We calculate the minimum direct gap of 10 crystals with the rock-salt structure one by one with PBE in FLEUR MaX-R8.1 until one reaches 3.873 eV within 0.100 eV. The crystal structures come from an earlier relaxation with PBEsol.

We start from the known mean atomic mass of the candidates, listed below.

| candidate | mean atomic mass (u) |
|---|---|
| CsCl | 84 |
| RbCl | 60 |
| NaCl | 29 |
| KCl | 37 |
| RbI | 106 |
| LiCl | 21 |
| CsI | 130 |
| TlF | 112 |
| KI | 83 |
| ZnO | 41 |

The choice follows a trend from earlier results for crystals with the rock-salt structure: where the mean atomic mass is higher, the minimum direct gap is mostly smaller.

The search starts at RbCl, whose minimum direct gap is 5.056 eV.

The result is too high. A higher mean atomic mass points to CsCl, with 84 u, and the calculation gives 5.113 eV.

For CsCl, the result departs from the target despite the rule of thumb. The mean atomic mass alone does not determine the outcome. To bring the result down, we take a crystal with a higher mean atomic mass, namely RbI at 106 u. Its result is 3.936 eV.

With this value within the tolerance, the search has found its crystal after three runs.